Screening of crystals of space group R3m for a target elastic constant C12

The aim of this search is to identify, among 8 crystals of space group R3m, one whose elastic constant C12 equals 30.3 GPa to within 3.0 GPa. Each candidate was calculated individually with the unnamed plane-wave code at the HSE06 level. The table below gives the mean nearest-neighbour distance of each candidate, taken from earlier calculations.

```
candidate,mean nearest-neighbour distance (Å)
ZnS,2.349
GaIn3Sb2P2,2.578
Ti7NbC4,2.088
MgTe,2.798
Ti7TaC4,2.086
ZnTe,2.660
CdTe,2.841
ZnSe,2.468
```

Previous results for crystals of space group R3m show a general tendency for the elastic constant C12 to be lower when the mean nearest-neighbour distance is larger, and candidates were chosen with this in mind.

For ZnSe, taken first, the result is 46.1 GPa. The value lies above the target. The next candidate, GaIn3Sb2P2, has a larger mean nearest-neighbour distance of 2.578 Å and yields 35.1 GPa. Joining the last two points by a straight line suggests a mean nearest-neighbour distance of roughly 2.626 Å. We therefore calculated ZnTe (2.660 Å), the closest of those left, obtaining 33.9 GPa. Being above the target, this result points to a larger mean nearest-neighbour distance. MgTe, with 2.798 Å, was therefore calculated next and gives 29.9 GPa. The search thus ends with this crystal, whose value agrees with the target of 30.3 GPa within the tolerance.